**Searching crystals of space group R-3m for a wanted Young's modulus**

I want to find which of 10 crystals of space group R-3m has a Young's modulus of 242 GPa, within 9 GPa. I calculate the Young's modulus one candidate at a time with PET-MAD-S 1.6 in UPET. Below is the volume per atom of each candidate, taken from earlier calculations.

```
candidate  volume per atom (Å³)
Zn2Au3                   16.484
Ga13C2                   19.485
Zn6As3P                  19.500
MgIn2As2                 24.843
Ge3Sn3N8                 11.525
Zr5SiN8                  12.692
AlWN2                     9.090
NaTlF4                   13.432
Y2CF                     16.519
HfNb3N4                  11.012
```

In earlier results for crystals of space group R-3m, the volume per atom and the Young's modulus mostly move in opposite directions, with a larger volume per atom usually meaning a lower Young's modulus. This guides my choice.

I start with Zn2Au3, which gives 46 GPa.

To bring the value up I go to a smaller volume per atom: HfNb3N4 at 11.012 Å³ gives 240 GPa.

This is the crystal I was looking for.